Using GFN1-xTB in tblite, we look for the strain along [11-20] under uniaxial stress at which BN (P6_3/mmc) has a mean nearest-neighbour distance of 1.4400 Å, give or take 0.0009 Å. The settings we can compute are limited to -2.4, -1.6, -0.8 and 0 %.

We start at -2.4 %, which gives 1.4289 Å. So far the result is too low. We know that stretching a crystal usually moves its atoms apart, and that points the search toward -1.6 %. The run with -1.6 % gave 1.4345 Å. The linear estimate from the last two runs is about -0.81 %. The nearest setting we can use is -0.8 %, and it gives 1.4402 Å. That is inside the tolerance for a target of 1.4400 Å, so we stop after three runs.